The task is to find, among 11 crystals that contain mercury, one with a band gap of 1.022 eV, within 0.080 eV. Candidates are calculated one after another with HSE06 in the unnamed plane-wave code.

The mean atomic mass of each candidate is already known and is listed below.

```
candidate,structure,mean atomic mass (u)
Cu2HgGeTe4,I-42m,113.8
Zn2HgSe3,P1,94.7
HgPb2Te2Se,I4/mmm,158.2
Zn2HgO3,R-3m,63.2
ZnHgSe2,Pna2_1,106.0
ZnHg3Se4,Cm,122.9
Cu2HgSiS4,I-42m,60.5
CdHgS2,Pna2_1,94.3
Li2HgSiSe4,Ama2,69.8
ZnCd2HgSe4,Cm,100.8
HgSn2Te2Se,I4/mmm,128.7
```

We can use a trend from earlier results for crystals that contain mercury: those with a higher mean atomic mass mostly show a smaller band gap.

First, Zn2HgO3 is calculated, with a result of 2.122 eV. Since the result is above the target, the next candidate should have a higher mean atomic mass. We choose ZnHgSe2 (106.0 u), which gives 1.010 eV. This crystal therefore meets the target of 1.022 eV, and the search is complete.